We want the biaxial strain in the (111) plane at which CeO2 (fluorite) has a band gap of 4.622 eV, to within 0.009 eV. The runs below use r2SCAN0 in VASP. The structures used here were first relaxed with PBEsol. The tabulated values were then calculated on those fixed structures. Only the settings -2, -1, 0, +1 and +2 % can be used here, so any value in between has to be judged from these runs.

Run 1 is at -1 % and yields 4.660 eV.

Since the value is too high and one run says nothing about direction, we add a run at 0 %, which yields 4.618 eV. That meets the target within the tolerance, which ends the search after two runs.